The goal was to find, among 13 crystals that contain tin, a crystal with a density of 6.82 g/cm³, give or take 0.10 g/cm³. Candidates were calculated one by one with LDA in Quantum ESPRESSO. Each candidate's mean atomic mass was already available and is listed below.

<table>
<tr><th>candidate</th><th>structure</th><th>mean atomic mass (u)</th></tr>
<tr><td>SrSnO2</td><td>P4mm</td><td>59.6</td></tr>
<tr><td>SnGeSiC</td><td>P3m1</td><td>57.9</td></tr>
<tr><td>Sn3SeS2</td><td>P-3m1</td><td>83.2</td></tr>
<tr><td>ZnSnTe2</td><td>I4/mcm</td><td>109.8</td></tr>
<tr><td>ScAgSn</td><td>half-Heusler</td><td>90.5</td></tr>
<tr><td>SnTeSe</td><td>P3m1</td><td>108.4</td></tr>
<tr><td>SnP</td><td>rock salt</td><td>74.8</td></tr>
<tr><td>Sn5Te2S3</td><td>I4/mmm</td><td>94.5</td></tr>
<tr><td>MgSn2O5</td><td>Cmcm</td><td>42.7</td></tr>
<tr><td>MgTiSnO5</td><td>Cmc2_1</td><td>33.9</td></tr>
<tr><td>ZrSiGeSnO8</td><td>I-4m2</td><td>36.6</td></tr>
<tr><td>SnClF</td><td>P6_3/mmc</td><td>57.7</td></tr>
<tr><td>HfTiSn2O6</td><td>Fm-3m</td><td>56.0</td></tr>
</table>

The choice of candidates drew on a pattern seen earlier in crystals that contain tin: where the mean atomic mass was higher, the density was mostly higher as well.

The calculation for MgSn2O5, the first candidate, gave 5.57 g/cm³. Since the value was below the target, SnP was tried next, with a higher mean atomic mass of 74.8 u. The result was 6.04 g/cm³. With the result too low, the next pick was Sn5Te2S3, whose mean atomic mass was higher at 94.5 u. It gave 6.04 g/cm³. The value was too low, pointing to a higher mean atomic mass. The next candidate, ZnSnTe2 with 109.8 u, gave 7.20 g/cm³. A linear estimate from the last two results pointed to a mean atomic mass of roughly 104.8 u. The closest candidate left was SnTeSe (108.4 u), which gave 6.86 g/cm³. This crystal met the target, and the search ended there.